The exercise asked which of 12 films that contain tin had a work function of 4.468 eV, within 0.040 eV. The work function was calculated with rev-vdW-DF2 in CP2K, one candidate at a time.

The table below lists the mean nearest-neighbour distance of each candidate, taken from earlier calculations.

```
candidate	crystal structure	film	mean nearest-neighbour distance (Å)
AlSn2P3(100)	–	12 Å, Al at the surface	2.49
InSn2P3(100)	–	12 Å, In at the surface	2.64
KSnAs(10-10)	P6_3mc	10.7 Å	2.92
CuAgAu2Sn2(001)	Immm	6.8 Å	2.82
PdSn(010)	Pnma	7.9 Å	2.71
Ga4Au3Sn8(001)	–	10 Å, Ga at the surface	2.71
SnP(100)	–	12 Å, Sn at the surface	2.63
Sn2TeSe(001)	–	12 Å, Te at the surface	2.94
GeSn2P3(100)	–	12 Å, Ge at the surface	2.54
Au3Sn8Bi4(001)	–	10 Å, Bi at the surface	2.86
AuSn4(001)	–	10 Å, Sn at the surface	2.83
Au3Sn8Sb4(001)	–	10 Å, Sb at the surface	2.85
```

The choice was guided by earlier results for films that contain tin: among them, a larger mean nearest-neighbour distance mostly came with a smaller work function.

Starting with Sn2TeSe(001), we found a work function of 3.942 eV. The last value fell short of the target, so CuAgAu2Sn2(001), with its smaller mean nearest-neighbour distance of 2.82 Å, was calculated next, giving 4.469 eV. This crystal fell within the tolerance, so the search was complete after two runs.